**Screening crystals that contain phosphorus for a target minimum direct gap**

Target: a minimum direct gap of 0.90 eV, within 0.05 eV, among 11 crystals that contain phosphorus. Each candidate is calculated in turn with WC in GPAW. Structures used here had been relaxed beforehand with r2SCAN. Listed below is the mean atomic mass of each candidate, known in advance.

\begin{tabular}{lrr}
\hline
candidate & structure & mean atomic mass (u) \\
\hline
AlSiP & P3m1 & 28.68 \\
Si5GeP8 & Cc & 32.92 \\
GaInP2 & P-4m2 & 61.62 \\
GaIn2AsP2 & Imm2 & 72.71 \\
CaZn2P2 & P-3m1 & 46.56 \\
Ga5AsP4 & Cm & 54.74 \\
BaMg2P2 & I4/mmm & 49.58 \\
Al2Ga6AsP7 & P3m1 & 47.75 \\
Ga2In2AsP3 & Pm & 67.12 \\
Ga2InAs2P & I-4m2 & 72.51 \\
KNiPS4 & P4\_2/mnm & 36.71 \\
\hline
\end{tabular}

Within crystals that contain phosphorus, the mean atomic mass and the minimum direct gap have tended to move in opposite directions: those with a higher mean atomic mass mostly have a smaller minimum direct gap. This informs the choice.

Starting with CaZn2P2 gives a minimum direct gap of 0.97 eV. Next, Al2Ga6AsP7, picked for its higher mean atomic mass of 47.75 u because the last value was too high. It returns 1.27 eV. The result for Al2Ga6AsP7 moved away from the target, against the rule of thumb, so mean atomic mass is not all that counts. The search continues. Next, GaInP2, picked for its higher mean atomic mass of 61.62 u because the last value was too high. It returns 0.89 eV. Target of 0.90 eV met. This crystal is the one the search was after.